Using SIESTA at the PBEsol+D3 level, I search 12 crystals that contain oxygen for an elastic constant C11 of 83.34 GPa, with a tolerance of 7.00 GPa, calculating one candidate at a time.

Earlier calculations give the volume per atom for each candidate, as summarised below.

```
candidate	volume per atom (Å³)
CdO (zinc blende)	16.2
ZnIn2O4 (spinel)	12.7
ZnGa2O4 (spinel)	10.4
MgGaInO4 (R3m)	11.8
LiInO2 (R-3m)	10.8
ZnIn2SnO6 (R3)	12.1
ZnO (P4_2/mnm)	12.1
Cu2O (Pn-3m)	12.4
Mg3H4O5 (P-3m1)	7.9
Na2O (Pn-3m)	20.5
Ag2O (Pn-3m)	17.5
Au2O (Pn-3m)	17.2
```

In earlier results for crystals that contain oxygen, candidates with a larger volume per atom mostly showed a lower elastic constant C11. I choose the next candidate accordingly.

The first candidate is ZnGa2O4, for which I obtain 265.04 GPa. Since the value is too high, the next candidate should have a larger volume per atom. I take Ag2O (17.5 Å³), which yields 84.18 GPa. The value agrees with 83.34 GPa within the tolerance, so this crystal is the answer to the search.